Identification of a crystal with a prescribed mean nearest-neighbour distance among crystals of 5 elements

A mean nearest-neighbour distance of 2.4648 Å, within 0.0200 Å, is sought among 13 crystals of 5 elements. For this purpose, the candidates are calculated individually with CP2K at the PBEsol level.

The candidates are listed below together with their mean atomic masses, which are known in advance.

```
candidate,structure,mean atomic mass (u)
HfSiGeSn3N8,Pm,53
K2H4BrCl5O2,P1,27
LaLuTaNbO8,P2,60
KSrTaNbO6,F-43m,50
HfCdCuSnO6,R3,57
TaNbVC2N,Pm,60
Sr2Ti2Sb2OF2,I4/mmm,63
Zn2CdHg2PbS6,P1,87
Cr3Ag2TeSeS5,P3,62
SrCaFePbO6,F-43m,49
Lu2AlGaS5O,Cm,62
MgZnGeSnO6,R3,38
ScTaNbAlO8,Cm,39
```

For crystals of 5 elements, a higher mean atomic mass has been found in earlier results to go mostly with a larger mean nearest-neighbour distance, and the selection was guided accordingly. For Lu2AlGaS5O, the first candidate, the mean nearest-neighbour distance is calculated to be 2.2891 Å. A crystal with a higher mean atomic mass is required because the result lies below the target. Sr2Ti2Sb2OF2, with a mean atomic mass of 63 u, is calculated next and gives 2.4217 Å. This result is too low, so a crystal with a higher mean atomic mass is taken next: Zn2CdHg2PbS6, with a mean atomic mass of 87 u. It gives 2.4579 Å. With 2.4579 Å, the value for Zn2CdHg2PbS6 lies within the tolerance of the target of 2.4648 Å, and the search is concluded.